Calculations with PBE, run in Quantum ESPRESSO, are used to locate the pressure at which the change in volume per atom of Li6Br3N (Fm-3m) comes to -14.63 %, with a tolerance of 1.00 %. Calculations are available at 4, 8, 12 and 16 GPa and at no other settings.

Starting at 16 GPa gives a value of -27.20 %. The first run was placed at one end of the range of settings, and its result came out too low. Only settings on one side are left to try, so the search moves to 12 GPa, which gives -23.36 %. A linear estimate from the last two results puts the target near 2.9 GPa. The closest setting that can be used is 4 GPa, where the result is -11.42 %. Fitting a straight line to the last two runs gives an estimate of about 6.2 GPa for the target. With 8 GPa as the nearest available setting, the result is -18.39 %. Although the results for the neighbouring settings 4 GPa and 8 GPa enclose the target of -14.63 %, both remain outside the tolerance. The best of them is 4 GPa, which gives -11.42 %. By linear interpolation the target would be reached at about 5.8 GPa.